This section describes a search among 11 crystals of space group R-3m for a net spin moment per atom of 1.844 μB, within a tolerance of 0.060 μB. Each candidate was calculated in turn with WC as implemented in SIESTA. The geometries entering these calculations come from a prior relaxation with PBE.

The table below gives the density of states near the Fermi level for each candidate, as obtained in earlier calculations.

```
candidate   DOS within 0.2 eV of the Fermi level (states/eV per atom)
MnPd                                                             0.72
Mn2GaAg4Sn                                                       0.33
Mn2GaAg4Pb                                                       0.35
AlCo                                                             0.92
FePd                                                             0.94
AlInCo4Ru2                                                       0.71
NiAgO2                                                           0.55
Mn2AlInCo4                                                       0.70
Mn2GaAg4Si                                                       0.32
Fe4Ni2Pt                                                         1.10
Fe4Ni2Cu                                                         1.04
```

For crystals of space group R-3m, earlier results indicate that the net spin moment per atom is mostly larger where the density of states near the Fermi level is higher. The choice of candidates follows this trend.

The search begins with AlCo. Its net spin moment per atom is 0.346 μB. The result falls short of the target, which points to a crystal with a higher density of states near the Fermi level. For Fe4Ni2Pt, with 1.10 states/eV per atom, the value is 1.877 μB. This crystal is the one we were looking for, and the search ends here.